Aim: to find which of 8 crystals of space group I4mm that contain nitrogen has a density of states near the Fermi level of 0.21 states/eV per atom, within 0.01 states/eV per atom. The density of states near the Fermi level is calculated with PBE in GPAW, one candidate at a time. Earlier calculations give the following values of mean nearest-neighbour distance for the candidates.

| candidate | mean nearest-neighbour distance (Å) |
|---|---|
| ZrHf2C2N | 2.302 |
| Hf2NbC2N | 2.264 |
| TiNb2CN2 | 2.153 |
| Hf2TiC2N | 2.231 |
| CrWN2 | 2.024 |
| WMoN2 | 2.083 |
| Hf3TiCN3 | 2.224 |
| ZrHf3CN3 | 2.275 |

The choice is guided by earlier results for crystals of space group I4mm that contain nitrogen: in most of them, a larger mean nearest-neighbour distance is accompanied by a lower density of states near the Fermi level. The first candidate is Hf2NbC2N, and its density of states near the Fermi level comes out at 0.30 states/eV per atom. Above target. Next: ZrHf2C2N, larger mean nearest-neighbour distance (2.302 Å). Result: 0.21 states/eV per atom. This crystal is therefore the one sought, and no further candidates are examined.